This search goes through 11 crystals of space group P-4m2 to find one with a minimum direct gap of 0.702 eV within 0.100 eV. Candidates are calculated one by one using r2SCAN in GPAW. The geometries come from an earlier relaxation with LDA. Each candidate comes with a known mean atomic mass, listed below.

| candidate | mean atomic mass (u) |
|---|---|
| GaAlN2 | 31.18 |
| GaInP2 | 61.62 |
| ZrTiO4 | 33.85 |
| Al2SbAs | 62.66 |
| GaInAs2 | 83.60 |
| GaInN2 | 53.14 |
| Ga2SbAs | 84.03 |
| ZrGeO4 | 37.98 |
| In2AsP | 83.88 |
| GaInSb2 | 107.02 |
| ZrHfO4 | 55.62 |

Earlier results for crystals of space group P-4m2 show that those with a higher mean atomic mass mostly have a smaller minimum direct gap. We use this to guide the choice.

We start with ZrHfO4, which gives 4.981 eV.

We are above the target. The next crystal, GaInSb2, has a higher mean atomic mass (107.02 u) and gives 0.274 eV.

Too low. We pick Ga2SbAs, whose mean atomic mass is lower at 84.03 u, and obtain 0.674 eV.

This is the crystal we were looking for, so the search stops here.